A target maximum zone-centre phonon frequency without LO shift among crystals of four elements

The task is to pick from 12 crystals of four elements the one whose maximum zone-centre phonon frequency without LO shift is 514.9 cm⁻¹, to within 20.0 cm⁻¹. Each candidate in turn is calculated with PET-OMAD-S, using UPET 0.3.1.

The mean atomic mass of every candidate is known in advance. It is listed below.

\begin{tabular}{lrr}
\hline
candidate & structure & mean atomic mass (u) \\
\hline
PdPtSnSb & P3m1 & 135.5 \\
BeCdNCl & P3m1 & 42.7 \\
ZrHf2MoSi8 & C222 & 64.1 \\
MgZnCdS3 & P3m1 & 49.7 \\
Mg4SbNCl2 & I-4m2 & 38.0 \\
ZrTaNbSi6 & P2 & 59.3 \\
ScGaInN3 & P2\_1/m & 45.3 \\
Si4Ge4SnC & Imm2 & 53.4 \\
YScAlN3 & Cm & 33.8 \\
Sc2AlInN4 & C2/m & 36.0 \\
CsKMgTe2 & P-4m2 & 90.3 \\
Zn4PbSe2S3 & I4mm & 72.3 \\
\hline
\end{tabular}

In crystals of four elements, a higher mean atomic mass tends to come with a lower maximum zone-centre phonon frequency without LO shift. Earlier results show this, and it steers the next pick.

We start with ScGaInN3, which gives 628.0 cm⁻¹.

This lies above the target. We move to a higher mean atomic mass and pick ZrTaNbSi6 (59.3 u). It gives 375.5 cm⁻¹.

A linear estimate from the last two points gives a mean atomic mass of about 51.6 u. Of those left, Si4Ge4SnC comes nearest, with 53.4 u. It gives 518.4 cm⁻¹.

This crystal fits. No further candidate is needed.